Finding a crystal with a set elastic constant C12 among crystals of space group R3m that contain carbon

I have 14 crystals of space group R3m that contain carbon to choose from, and I want one with an elastic constant C12 of 112.84 GPa within 4.00 GPa. I compute the elastic constant C12 for one candidate at a time, with PET-OMAD-S in UPET. The table below gives the formation energy of each candidate, as known from earlier calculations.

```
candidate    formation energy (eV/atom)
ZrMoCN                           -0.845
Zr2Ta3Si2C3                      -0.678
ZrSi4C5                          -0.107
Ge2Sn5C3                          0.638
LiCSN                            -0.336
ZrSiC2                            0.045
Si2GeSn2C3                        0.373
GeSnPb3C3                         1.109
Ti3VC2N2                         -1.326
Zr3VC2N2                         -1.274
Hf3VC2N2                         -1.315
HfVWC2                           -0.469
WSiC2                             0.276
NbSiC2                            0.106
```

Earlier results for crystals of space group R3m that contain carbon show that those with a higher formation energy mostly have a lower elastic constant C12, and I used this to guide my choice.

First I calculated ZrSi4C5, and the elastic constant C12 is 99.19 GPa. The value is below the target. I therefore chose LiCSN, with its lower formation energy of -0.336 eV/atom, and got 9.90 GPa. Against the rule of thumb, LiCSN took the result further from the target. The formation energy is clearly not the only factor, and the search goes on. Since the result is too low, I moved to Hf3VC2N2, whose formation energy is lower at -1.315 eV/atom. The result is 132.07 GPa. Drawing a straight line through the two latest results suggests a formation energy of roughly -1.161 eV/atom. The closest remaining crystal is Zr3VC2N2, at -1.274 eV/atom, which yields 126.71 GPa. Above target, so the next candidate is ZrMoCN, with a higher formation energy of -0.845 eV/atom. It gives 169.32 GPa. The result for ZrMoCN moved away from the target, against the rule of thumb, so the formation energy is not all that counts. I continue the search. Since the result is too high, I moved to HfVWC2, whose formation energy is higher at -0.469 eV/atom. The result is 114.79 GPa. I therefore ended the search here, since this is the crystal I set out to find.